Aim of this series: pick out, from 9 crystals of space group R3m, a crystal with a minimum optical phonon frequency of 78 cm⁻¹ within 5 cm⁻¹, calculating one candidate at a time with PBEsol in Quantum ESPRESSO. The bulk modulus of each candidate was already known from earlier calculations:

```
candidate,bulk modulus (GPa)
GeS,52.3
GaInSb2,46.3
GaAlN2,195.3
NbRuCN,271.2
ScGaN2,159.4
MgCdO2,107.8
Sr2ClF3,44.3
Al4As3P,75.7
ScInS2,53.0
```

For crystals of space group R3m, earlier results showed bulk modulus and minimum optical phonon frequency rising together: where the bulk modulus was higher, the minimum optical phonon frequency was mostly higher as well. The candidates were chosen accordingly.

Started with NbRuCN, which gave 188 cm⁻¹.

Since the value was too high, the next candidate needed a lower bulk modulus. Al4As3P, at 75.7 GPa, was run and gave 59 cm⁻¹.

From a straight line through the last two points, the target lay at a bulk modulus of about 104.5 GPa. MgCdO2, at 107.8 GPa, was the closest match left, and it gave 86 cm⁻¹.

Stopped the search after three runs. The results and the search rule placed the bulk modulus of the wanted crystal between 75.7 GPa and 107.8 GPa. No remaining candidate had a bulk modulus in that range. The closest was MgCdO2, with 86 cm⁻¹.